Here we search among crystals. There are 11 films that contain cadmium to choose from. We want a minimum direct gap of 0.45 eV (within 0.07 eV). Each calculation uses VASP 6.6.1 with PBE and covers one candidate. Earlier calculations give the mean nearest-neighbour distance of each candidate. They are listed below.

```
candidate            crystal structure                     film  mean nearest-neighbour distance (Å)
Cd3Br4F2(100)                   I4/mmm                   16.2 Å                                2.459
SrMgCdP2(0001)                       –  15 Å, Mg at the surface                                2.726
Zn3Cd2Te3Se2(11-20)                R3m                    8.7 Å                                2.578
SrCd2P2(0001)                    P-3m1                   22.0 Å                                2.737
Cd2TeS(11-20)                      R3m                    6.7 Å                                2.596
CdSn2Te3(10-10)                  P-3m1                    3.9 Å                                2.877
Zn4CdTeS4(11-20)                   R3m                    4.0 Å                                2.324
MgCdTe2(11-20)                    P3m1                    9.3 Å                                2.782
Cd4HgS5(100)                     I-4m2                    6.3 Å                                2.515
CdF2(111)                     fluorite                   15.9 Å                                2.379
Zn2CdTe3(11-20)                   P3m1                    8.9 Å                                2.667
```

Among films that contain cadmium, a larger mean nearest-neighbour distance mostly goes with a smaller minimum direct gap. This guides our choice. First up: SrMgCdP2(0001). We get a minimum direct gap of 1.10 eV. Too high, so the next pick has a larger mean nearest-neighbour distance. That is CdSn2Te3(10-10), at 2.877 Å, and it comes out at 0.48 eV. That is our crystal. In total we made two runs.